## Adjusting strain along [11-20] under uniaxial stress to reach a target band gap in ZnCd2SeS2 (P3m1)

Target for this search: a band gap of 0.954 eV for ZnCd2SeS2 (P3m1), within 0.005 eV, set by choosing the strain along [11-20] under uniaxial stress. The runs are done with PBE in VASP 6.6.1. For now, the runs are limited to the settings 0, +1.2, +2.4 and +3.6 %.

A first run at 0 % comes out at 1.020 eV.

Starting from an end setting gave a result that is too high. The search therefore proceeds in the one direction left open, to +2.4 %, where the result is 0.954 eV.

Being within the tolerance, this result concludes the search.